Task: among 14 crystals of space group R3, find one with a density of 6.369 g/cm³ ± 0.100 g/cm³. Candidates are calculated one by one with PBE in GPAW.

Known mean atomic masses of the candidates:

| candidate | mean atomic mass (u) |
|---|---|
| HfZn2SnO6 | 52.40 |
| Ti3V3GaGe | 54.85 |
| Al4CuPt3 | 94.59 |
| CoNi3Si4 | 43.42 |
| HfZn2GeO6 | 47.79 |
| ScIn3O6 | 48.54 |
| Si3Ge3N8 | 29.59 |
| Si3C3N8 | 16.60 |
| SiGe4Sn3 | 84.34 |
| Cd2SiGeO6 | 42.15 |
| Ca2MgZn3O6 | 33.05 |
| HfZnCdGeO6 | 52.49 |
| Co3RhSi4 | 49.01 |
| Fe8Si6GeSn | 50.41 |

The selection was guided by earlier results for crystals of space group R3, according to which those with a higher mean atomic mass mostly have a higher density.

1. For HfZn2GeO6, taken first, the density is found to be 7.282 g/cm³.
2. Since the result is too high, Cd2SiGeO6 follows, its mean atomic mass being lower at 42.15 u. It gives 6.206 g/cm³.
3. Linear estimate: mean atomic mass about 43.00 u. The closest remaining candidate is CoNi3Si4, at 43.42 u. Result: 6.362 g/cm³.

With this result the search ends, since this crystal is the one being looked for.